### Determination of the pressure at which Mg7ZnO8 (P2/m) attains a specified band gap

Calculations with PBE, carried out in Quantum ESPRESSO, were used to determine the pressure at which the band gap of Mg7ZnO8 (P2/m) equals 3.729 eV within 0.010 eV. The search is restricted to the computed settings, namely 0, 1.5, 3 and 4.5 GPa.

A first calculation at 4.5 GPa gives 3.865 eV. The search began at the end of the range of settings. That result exceeded the target, which leaves settings in only one direction. Accordingly, 1.5 GPa followed, with a result of 3.729 eV. The result is close enough to 3.729 eV, so no further runs are needed. The search took two runs.